Search over strain along [0001] under uniaxial stress for a target mean nearest-neighbour distance of GeSn (wurtzite)

This search looked for the strain along [0001] under uniaxial stress that brought the mean nearest-neighbour distance of GeSn (wurtzite) to 2.6504 Å, within 0.0007 Å, using MACE-MPA-0 calculations in MACE 0.3.16. Only -2.4, -1.2, 0, +1.2 and +2.4 % were available as settings for the runs.

At 0 %, the first result was 2.6477 Å. At this point the result was too low. It is known that stretching a crystal usually moves its atoms apart, so the search moved to +1.2 %. This gave 2.6491 Å.

A linear estimate from the last two runs put the target at about +2.3 %, so the next run was at +2.4 %, the closest setting available. It gave 2.6509 Å. Since this lay within the tolerance, the search was complete.